# Finding a crystal of the right density among crystals of space group I4mm

The task is to find which of 10 crystals of space group I4mm has a density of 3.92 g/cm³, within 0.10 g/cm³. The density is calculated for one candidate at a time, with LDA in CP2K. The mean atomic mass is already known for every candidate and is listed below:

| candidate | mean atomic mass (u) |
|---|---|
| MgSnO2 | 43.8 |
| YScInN3 | 48.5 |
| YScGaN3 | 40.9 |
| ZrTiPb2O6 | 64.9 |
| MoSiGe | 65.6 |
| LaMgScO4 | 38.9 |
| SnP | 74.8 |
| ZrTiN2O | 36.6 |
| YAlInN3 | 45.5 |
| SnSb | 120.2 |

Earlier results for crystals of space group I4mm show that those with a higher mean atomic mass mostly have a higher density, and we use this to guide the choice of the next candidate.

For the first candidate, YScInN3, the calculation gives 6.45 g/cm³. That is too high, so the next candidate should have a lower mean atomic mass: ZrTiN2O, with 36.6 u, which gives 3.96 g/cm³. The search is thus finished after two runs, since this crystal is the one we set out to find.